The task is to find, among 16 crystals that contain molybdenum, a crystal whose minimum direct gap is 1.75 eV within 0.08 eV. Each candidate is computed in turn with LDA in VASP 6.6.1. Structural relaxation was not part of these runs: it had been done before with PBE+D3(BJ).

For every candidate, the mean atomic mass is known in advance:

```
candidate         mean atomic mass (u)
WMoSe2S2 (Pm)                    83.64
Mo2SeS3 (P3m1)                   61.18
Mo3Se2S4 (Cm)                    63.78
Mo4Te3Se5 (Pm)                   96.79
MoSeS (P6_3mc)                   68.99
Mo2TeSeS2 (P3m1)                 77.10
WMoS4 (Pm)                       68.01
ZrMo2O8 (P-3m1)                  37.37
WMoSe4 (Pmma)                    99.28
W3MoTe4Se4 (Cm)                 122.81
Mo2SeS3 (Pmm2)                   61.18
MoS2 (R3m)                       53.36
W3MoTe3Se4S (Pm)                114.85
WMoTe4 (Cm)                     131.70
Ta2Mo2O11 (R-3m)                 48.65
W3MoSe12 (P4)                    99.70
```

To guide the choice, we use a trend from earlier results for crystals that contain molybdenum: those with a higher mean atomic mass mostly have a smaller minimum direct gap. The first candidate is WMoS4, whose minimum direct gap comes out as 1.57 eV. To bring the value up, the next candidate has a lower mean atomic mass: Mo2SeS3 (P3m1) (61.18 u). It returns 1.35 eV. Against the rule of thumb, the result for Mo2SeS3 (P3m1) moved away from the target, so mean atomic mass is not all that counts. The search continues. As the value falls short of the target, the next candidate should have a lower mean atomic mass. This is Ta2Mo2O11, at 48.65 u, which gives 2.53 eV. By a straight line through the two latest results, the target lies near a mean atomic mass of 56.93 u. Trying MoS2 (53.36 u) gives 1.78 eV. Since this crystal meets the target, the search is complete after four runs.